The task is to find the biaxial strain in the (010) plane that brings the mean nearest-neighbour distance of TiNbV2Si4 (Pmmm) to 2.56 Å, within 0.01 Å, with PET-OMat-S calculations in UPET 0.3.1. No settings other than -2, -1, 0, +1 and +2 % were accessible to the calculations.

The search starts at -2 %, which gives 2.46 Å. It is known that stretching a crystal usually moves its atoms apart. As the current value is too low, the next run uses -1 % and gives 2.49 Å. A straight line through the last two runs reaches the target at about +1.3 %. The nearest available setting, +1 %, gives 2.54 Å. Drawn through the last two runs, a straight line meets the target at about +1.8 %. The next run is at +2 %, the nearest setting, and gives 2.56 Å. With this value inside the tolerance, no further runs are needed.

Each run described above appears in the table below, in the order carried out.

\begin{tabular}{lr}
\hline
strain (\%) & mean nearest-neighbour distance (Å) \\
\hline
-2 & 2.46 \\
-1 & 2.49 \\
1 & 2.54 \\
2 & 2.56 \\
\hline
\end{tabular}